### A search over the pressure for the lattice parameter c of BaSrZr2O6 (R3m)

Using r2SCAN as run in the unnamed code, calculations are performed for BaSrZr2O6 (R3m) at several values of the pressure until its lattice parameter c lies within 0.02 Å of 14.20 Å. It should be kept in mind that the runs are restricted to the settings 0, 5, 10, 15 and 20 GPa.

The initial run is made at 15 GPa and gives 14.10 Å. Pressure usually shortens the lattice parameters, as is known from physics. With the current value too low, this fixes the side on which the next setting lies, and 5 GPa was therefore run. Its result was 14.33 Å. By a linear estimate from the two most recent runs, the target lies at about 10.7 GPa. The calculation at the nearest available setting, 10 GPa, gives 14.21 Å. The result of 14.21 Å at 10 GPa is within the tolerance, and 10 GPa is taken as the answer. In all, three runs were needed.